Among 9 crystals that contain tin, the task is to find one with a formation energy of −3.018 eV/atom, within 0.050 eV/atom. The formation energy is calculated with r2SCAN in VASP 6.6.1, one candidate at a time.

The table below lists the volume per atom of every candidate, taken from earlier calculations.

```
candidate     structure  volume per atom (Å³)
Sr2TiSnO6         Fm-3m                 12.71
AuSn2Bi2           C222                 28.00
SnPb3Se4          Pm-3m                 28.97
SnO2             P3_221                 16.55
Mg4SnSe3S2         R-3m                 20.64
ZnSnSbAs     I2_12_12_1                 28.37
Tl2SnCl6          Fm-3m                 27.79
CdSnAs2            Aem2                 28.56
MgSn2Pb2Te5        P4mm                 31.61
```

Among crystals that contain tin, a larger volume per atom has mostly gone together with a higher formation energy in earlier results, and the search uses this to choose the next candidate. A first calculation for SnPb3Se4 gives a formation energy of −0.602 eV/atom. Since the value is too high, the next choice is Sr2TiSnO6, with a smaller volume per atom of 12.71 Å³. The result is −2.990 eV/atom. This crystal meets the requirement, and the search ends here.